Which of 13 elemental crystals has an elastic constant C44 of 39 GPa, within 6 GPa? To answer this, vdW-DF-cx calculations are run in SIESTA on one candidate after another.

The following table collects the mean nearest-neighbour distance of every candidate, taken from earlier calculations.

```
candidate  structure  mean nearest-neighbour distance (Å)
Ir               fcc                               2.7177
Ti               fcc                               2.8778
S              Pm-3m                               2.5744
Au               fcc                               2.8989
Au               bcc                               2.8334
In               bcc                               3.2658
Al               fcc                               2.8520
Co               fcc                               2.4596
Si             Pm-3m                               2.5413
Ti               bcc                               2.7942
Sn             Pm-3m                               3.0685
Cu               fcc                               2.5323
Sn          P6_3/mmc                               2.8527
```

The choice was guided by a trend seen in earlier results for elemental crystals, namely that a larger mean nearest-neighbour distance mostly comes with a lower elastic constant C44.

For Sn (P6_3/mmc), the first candidate, the elastic constant C44 is 17 GPa. The value falls short of the target, and the search therefore moves to a smaller mean nearest-neighbour distance. For Ti (bcc), with a mean nearest-neighbour distance of 2.7942 Å, the result is 45 GPa. This value meets the target within the tolerance, so this crystal is the one being looked for.